We look for the share of Se replaced by S at which the lattice parameter a of TaNbTe2Se2 (single layer) reaches 3.524 Å within 0.005 Å, and answer this with PBE calculations in GPAW. The available settings are 0, 25, 50, 75 and 100 %, and no others.

A first calculation at 75 % gives 3.481 Å.

This lies below the target, and a single run does not show which way to go, so we make a second run at 100 %, which gives 3.453 Å.

A straight line through the two latest results crosses the target near 37 %. We therefore calculate at 25 %, the nearest setting, and get 3.521 Å.

The result meets the target within the tolerance, and the search stops after three runs.